Adjusting strain along [0001] under uniaxial stress to reach a specified band gap in Be2CdHgS4 (P3m1)

At which strain along [0001] under uniaxial stress does the band gap of Be2CdHgS4 (P3m1) reach 2.20 eV, within 0.02 eV? Calculations with TASK in GPAW are used to find it. Geometries were taken from a prior relaxation with PBEsol. No settings other than -1.5, -0.75, 0, +0.75 and +1.5 % can be run.

A first calculation at 0 % yields 2.02 eV. This is below the target. One run does not show which way to go, so a second run is made at −1.5 %. It gives 2.21 eV. This is within the tolerance, and the search ends after two runs. By interpolation, the setting for exactly 2.20 eV is about −1.421 %.